Which of 10 crystals that contain antimony had a maximum zone-centre phonon frequency without LO shift of 709.52 cm⁻¹, within 7.00 cm⁻¹? We calculated one candidate after another with PBE+D4 in CP2K. Values of volume per atom for all candidates were already available from earlier calculations:

| candidate | volume per atom (Å³) |
|---|---|
| In3SbAsP (Cm) | 29.7 |
| BiSbO4 (P2_1/c) | 15.3 |
| AlGaSbAs (R3m) | 26.1 |
| InSbSe3 (R3m) | 25.9 |
| In2SbAs (P3m1) | 32.0 |
| Ca4Sb2O (I4/mmm) | 25.5 |
| SrCaSbI (P4/mmm) | 35.0 |
| In3SbP2 (P3m1) | 28.8 |
| In2SbAs (P-4m2) | 32.0 |
| Al2SbAs (P3m1) | 26.0 |

For crystals that contain antimony, a larger volume per atom had mostly come with a lower maximum zone-centre phonon frequency without LO shift in earlier results, so the search followed that trend.

1. First, In2SbAs (P-4m2) was calculated and gave 199.50 cm⁻¹.
2. The result was below the target, so BiSbO4 came next, at a smaller volume per atom of 15.3 Å³. It gave 705.12 cm⁻¹.

This crystal was the one sought, which ended the search.